The task is to find the biaxial strain in the (001) plane that gives Zr3Hf2O10 (I4/mmm) a density of 8.00 g/cm³, to within 0.02 g/cm³. The runs use PBEsol in VASP. Calculations are available only at the following settings: 0, +1.2, +2.4 and +3.6 %.

A first calculation at 0 % yields 8.16 g/cm³. So far the result is too high. It is known that stretching a crystal usually lowers its density. The search therefore continues with +1.2 % and obtains 8.01 g/cm³. This lies within the tolerance of the target, so the search ends after two runs.